Matching a target minimum direct gap of Al2InAs2P (I-4m2) through adjustment of the pressure

This section seeks the pressure for which Al2InAs2P (I-4m2) attains a minimum direct gap of 1.076 eV, allowing a deviation of 0.007 eV. The minimum direct gap is calculated with PW91 using Quantum ESPRESSO 7.5. Runs were possible at 0, 0.5, 1 and 2 GPa only, and the discussion below is confined to these settings.

The search begins at 2 GPa, where the result is 1.186 eV.

An extreme setting was chosen for the first run, and the result exceeds the target. Consequently the search is confined to one side of the range. The next run, at 0.5 GPa, returns 1.080 eV. The result agrees with the target of 1.076 eV to within the tolerance, so no further runs are required.